We sought the biaxial strain in the (100) plane at which the in-plane stress of HfRh3Ir3As4 (Amm2) reaches -4.003 GPa, within 0.300 GPa, using MACE-MPA-0 calculations in MACE 0.3.16. Runs can be carried out only at -2, -1, +1 and +2 %, with no intermediate settings.

A first calculation at -1 % gives a value of -1.798 GPa. It is known that more stretching needs more tensile stress. As the value reached so far is too high, the search moves to the side this points to, where -2 % gives -3.858 GPa. This value is within the tolerance, so the search ends after two runs.